We seek the biaxial strain in the (001) plane for which the minimum direct gap of Mg3ZnO4 (P4/mmm) equals 5.379 eV within 0.008 eV. The calculations are done with HSE06 using VASP. The atomic positions and cell shapes were taken from a prior PBEsol relaxation. Calculations could be carried out at -2.4, -1.6, -0.8 and 0 % and at no other settings.

Run one is at 0 %, with a result of 5.308 eV. Since the first setting lies at one end of the range, a result that is too low leaves only one side open. The search moves to −1.6 %. This run gives 5.426 eV. Fitting a straight line to the last two runs points to about −0.96 %. We take −0.8 % as the nearest option. The result is 5.382 eV. This value meets the target of 5.379 eV within the tolerance. The search is complete.